The question is which of 15 crystals that contain oxygen has a maximum zone-centre phonon frequency without LO shift of 590.3 cm⁻¹, within 20.0 cm⁻¹. The maximum zone-centre phonon frequency without LO shift is calculated with revPBE in SIESTA, one candidate at a time. The candidates and their mean nearest-neighbour distance, as known from earlier calculations, are set out below.

| candidate | structure | mean nearest-neighbour distance (Å) |
|---|---|---|
| NaNbO3 | R3m | 2.0471 |
| NaRhO2 | Fd-3m | 2.1855 |
| SnCO4 | I-4 | 1.5177 |
| Zr2HfO6 | C2 | 1.9664 |
| SnSiO3 | cubic perovskite | 2.0238 |
| MnAs2O6 | P-31m | 1.9333 |
| LiBiO3 | R-3 | 2.1717 |
| Ba2TiPbO6 | P4/mmm | 2.2219 |
| MgTiAl2O6 | R-3 | 1.9012 |
| TiSiO4 | Cmmm | 1.8519 |
| WO3 | Cmcm | 1.8184 |
| Cu2O | Pn-3m | 1.8840 |
| TaIrO4 | Cmmm | 2.0202 |
| CuRhO2 | I4_1/amd | 2.1093 |
| BaZrO3 | cubic perovskite | 2.3018 |

In earlier results for crystals that contain oxygen, the maximum zone-centre phonon frequency without LO shift mostly falls as the mean nearest-neighbour distance rises, and this relation guided which candidate came next.

The initial candidate, BaZrO3, has a calculated maximum zone-centre phonon frequency without LO shift of 460.8 cm⁻¹.

This is too low, so a crystal with a smaller mean nearest-neighbour distance is taken next: LiBiO3, with a mean nearest-neighbour distance of 2.1717 Å. It gives 498.3 cm⁻¹.

From the last two results, a linear estimate points to a mean nearest-neighbour distance of about 1.8525 Å. Among the crystals not yet calculated, TiSiO4 lies nearest, at 1.8519 Å, and gives 820.9 cm⁻¹.

The straight line connecting the two most recent results reaches the target at a mean nearest-neighbour distance of about 2.0805 Å, so CuRhO2, with 2.1093 Å, is calculated next. It gives 454.7 cm⁻¹.

Drawing a straight line through the last two points suggests a mean nearest-neighbour distance of roughly 2.0140 Å, and TaIrO4, at 2.0202 Å, is the closest candidate left. Its value is 711.2 cm⁻¹.

A straight line through the last two results puts the target at a mean nearest-neighbour distance of about 2.0622 Å. Of the remaining candidates, NaNbO3 comes closest with 2.0471 Å, and it gives 603.6 cm⁻¹.

Its result meets the target of 590.3 cm⁻¹ within the tolerance, which identifies it as the crystal sought.